Question: at which biaxial strain in its plane does the minimum direct gap of HfSeS (single layer) reach 2.02 eV, within 0.02 eV? Answered with HSE06@PBE calculations in GPAW. All geometries come from a prior relaxation with r2SCAN. The available settings are 0, +0.8, +1.6 and +2.4 %, and no runs can be made at other values.

Initial setting 0 % gives 1.69 eV.

The first run used a setting at one end of the available range, and its value came out too low. Only settings on one side remain, so the next run uses +1.6 %. It gives 1.91 eV.

On a straight line through the last two runs, the target falls at about +2.40 %. The run at +2.4 %, closest to that, gives 2.01 eV.

This is within the tolerance, so the search ends.

Runs, in the order made:

\begin{tabular}{lr}
\hline
strain (\%) & minimum direct gap (eV) \\
\hline
0 & 1.69 \\
1.6 & 1.91 \\
2.4 & 2.01 \\
\hline
\end{tabular}